I want the biaxial strain in the (0001) plane that brings the band gap of SnS2 (CdI2 type) to 1.809 eV, within 0.020 eV, and I find it through G0W0@PBE calculations in ABINIT. For the structures, I used the result of a relaxation with PBE+D3(BJ) done before these runs. Only the following settings can be used for a run: 0, +1, +2 and +3 %.

I start at 0 %, which gives 2.102 eV. Because the first run, at the end of the range, gave a value that was too high, I could only move in one direction. I chose +1 % and obtained 1.972 eV. The straight line through the last two results crosses the target at about +2.3 %. At the nearest setting, +2 %, I get 1.823 eV. This result is close enough to the target of 1.809 eV, and I end the search after three runs.